Among 10 crystals that contain sulfur, which one has a bulk modulus of 49.4 GPa, to within 1.0 GPa? Each candidate is calculated in turn with Stillinger-Weber, using LAMMPS.

From previous calculations we already know the mean nearest-neighbour distance of each candidate. These values are collected in the following table.

| candidate | structure | mean nearest-neighbour distance (Å) |
|---|---|---|
| Cd2TeS | Pmn2_1 | 2.594 |
| Cd3HgSeS3 | Pm | 2.537 |
| ZnHg2TeS2 | Imm2 | 2.474 |
| ZnCd2S3 | Imm2 | 2.411 |
| CdHg5S6 | P31m | 2.533 |
| Cd4HgS5 | I-4m2 | 2.528 |
| Zn3HgSeS3 | Pm | 2.400 |
| Zn6TeS5 | P31m | 2.379 |
| Cd6Te3SeS2 | Cm | 2.618 |
| Zn3CdTe2S2 | Cmm2 | 2.478 |

Earlier results for crystals that contain sulfur show that those with a larger mean nearest-neighbour distance mostly have a lower bulk modulus, and we use this to guide the choice. First, CdHg5S6 is calculated, giving a bulk modulus of 67.2 GPa. To bring the value down, we pick a crystal with a larger mean nearest-neighbour distance: Cd6Te3SeS2, at 2.618 Å. This gives 48.9 GPa. That matches the target of 49.4 GPa within the tolerance, and the search is complete after two runs.